Screening films with (010) faces that contain tellurium for a target electron affinity

This search targets an electron affinity of 3.73 eV, within 0.02 eV, among 9 films with (010) faces that contain tellurium. Each candidate is calculated separately with PBEsol in VASP 6.6.1.

The table lists the band gap for every candidate, taken from previous calculations.

| candidate | crystal structure | film | band gap (eV) |
|---|---|---|---|
| ZnCd2Te3(010) | Imm2 | 6.7 Å | 1.5 |
| Cd5HgTe3Se3(010) | Cm | 20.0 Å | 0.5 |
| Zn5TeSe3S(010) | Imm2 | 4.0 Å | 1.9 |
| Bi2Sb2Te3Se3(010) | C2/m | 8.4 Å | 0.6 |
| BiSbTe2S(010) | Cm | 8.4 Å | 0.5 |
| RbHfAgTe3(010) | P2_1/m | 12.5 Å | 1.0 |
| ScGe2SbTe5(010) | Cm | 5.9 Å | 1.0 |
| SnPb2TeSe2(010) | Immm | 13.1 Å | 0.3 |
| Zn2CdHg3Te6(010) | Cm | 13.4 Å | 0.9 |

Earlier results for films with (010) faces that contain tellurium show that a larger band gap mostly goes with a smaller electron affinity, which guides the choice of candidates.

First, Zn5TeSe3S(010) is calculated, yielding 3.36 eV. Since the value lies below the target, we choose RbHfAgTe3(010), a crystal with a smaller band gap (1.0 eV). It returns 3.73 eV. This crystal meets the target of 3.73 eV within the tolerance, so the search stops here.